Target: a volume per atom of 11.49 Å³ for Sr2MnFeO6 (Fm-3m), with a tolerance of 0.03 Å³. We vary the pressure and calculate each case with PBE in Quantum ESPRESSO 7.5. Only 0, 2.5, 5 and 7.5 GPa are possible settings for a run here.

Starting from 5 GPa, we obtain 11.13 Å³. So far the result is too low. The physics helps here: pressure lowers the volume per atom. Following that, we run 0 GPa and obtain 11.48 Å³. That is within the tolerance, so the search stops here.